The task is to find, among 14 crystals of space group P-3m1, a crystal whose volume per atom is 17.894 Å³, allowing a deviation of 0.500 Å³. We calculate the candidates one after another with PBE in the unnamed plane-wave code.

The following table lists the known mean atomic mass of each crystal.

```
candidate   mean atomic mass (u)
ScAlIn2O4                  45.70
LuScAl2O6                  36.99
In3Ag5                    110.48
GdSc2InO6                  45.80
Cs2LiPb3I9                135.76
BaEuSi4                    66.94
Cs4PtRhF12                 58.76
CaMg2N2                    23.34
MgZn2O3                    33.84
Ti3Al2W3C4                 66.43
NbMoN2                     54.22
Al3Ag2                     59.34
Zr2TiO6                    36.26
Sc2InN3                    41.13
```

For crystals of space group P-3m1, earlier results suggest a simple rule: where the mean atomic mass is higher, the volume per atom is mostly larger as well. We let this rule guide the search.

1. For the first run we choose GdSc2InO6, and obtain 12.429 Å³.
2. We are below the target, so we look for a higher mean atomic mass. The choice falls on Al3Ag2, with 59.34 u, which gives 18.234 Å³.

This crystal therefore meets the target of 17.894 Å³, and the search is complete. It took two runs.